The aim is to find which of 13 crystals that contain bismuth has a minimum direct gap of 3.038 eV, within 0.070 eV. The minimum direct gap is calculated with MS2 in VASP, one candidate at a time. All crystals were first relaxed with r2SCAN, and the calculations were then performed on the relaxed structures. Each candidate's mean atomic mass, which is already available, is given in the table below.

| candidate | structure | mean atomic mass (u) |
|---|---|---|
| AlBiO3 | R3c | 56.8 |
| KZr2BiO6 | P4/mmm | 52.7 |
| Ge2Bi2Te4S | Cm | 122.9 |
| Cs2RbBiH6 | Fm-3m | 56.6 |
| Ag3BiS3 | R3c | 89.8 |
| KHf2BiO6 | P4/mmm | 70.1 |
| Al2BiSe4 | P4/nnc | 82.7 |
| BiSbO3 | R-3 | 75.7 |
| BiPO4 | Cmcm | 50.7 |
| NbBiO4 | Cmc2_1 | 61.0 |
| CaBiO3 | P2_1/c | 59.4 |
| K2Bi4S7 | C2/c | 87.6 |
| SrBiO3 | P2_1/c | 68.9 |

Earlier results for crystals that contain bismuth show that those with a higher mean atomic mass mostly have a smaller minimum direct gap. This trend guides the choice of the next candidate.

The search starts with Ge2Bi2Te4S. Its calculated minimum direct gap is 0.592 eV.

The result lies below the target, so the next choice is KHf2BiO6, with a lower mean atomic mass of 70.1 u. This gives 3.010 eV.

This crystal meets the requirement, and the search is complete after two runs.